For Gd2CuO4 (I4/mmm), I searched for the biaxial strain in the (001) plane that gives an in-plane stress of 5.9 GPa within 1.0 GPa, using PBE in VASP. There are no runs outside -3, -1.5, +1.5 and +3 %, so intermediate settings cannot be checked.

I began at -1.5 % and got -6.2 GPa.

Current result: too low. More stretching needs more tensile stress, so the correction points one way, and +1.5 % is the next run. It gives 5.5 GPa.

That is within the tolerance of the target, so the search stops here after two runs.